Which of these 11 films with (0001) faces has an ionisation energy of 7.440 eV, to within 0.100 eV? We work through them one at a time with LDA in Quantum ESPRESSO. The atomic positions and cell shapes used here were obtained earlier with PBE.

Earlier calculations give the band gap for each candidate, as listed below.

\begin{tabular}{lrrr}
\hline
candidate & crystal structure & film & band gap (eV) \\
\hline
Al2O3(0001) & R-3c & 6.6 Å & 4.8 \\
AlN(0001) & – & 15 Å, Al at the surface & 3.2 \\
Al5In2N7(0001) & – & 15 Å, In at the surface & 0.4 \\
Ge15Sb2N18(0001) & – & 8 Å, Sb at the surface & 0.7 \\
SiGe(0001) & R-3m & 12.9 Å, H-capped & 0.9 \\
GeO2(0001) & P3\_221 & 7.7 Å & 2.5 \\
Ge3N4(0001) & P6\_3/m & 7.8 Å & 0.6 \\
In2O3(0001) & R-3c & 9.8 Å & 1.2 \\
Ge15As2N18(0001) & – & 8 Å, As at the surface & 0.8 \\
Ge15P2N18(0001) & – & 8 Å, P at the surface & 0.9 \\
Ga2O3(0001) & R-3c & 6.8 Å & 2.8 \\
\hline
\end{tabular}

A useful guide for films with (0001) faces: in earlier results, a larger band gap mostly came with a higher ionisation energy. We choose candidates with this in mind.

Our first calculation is for In2O3(0001): 6.805 eV. To bring the value up we choose a larger band gap: Ga2O3(0001) has 2.8 eV and gives 7.431 eV. This is within the tolerance, so the search ends with this crystal after two runs.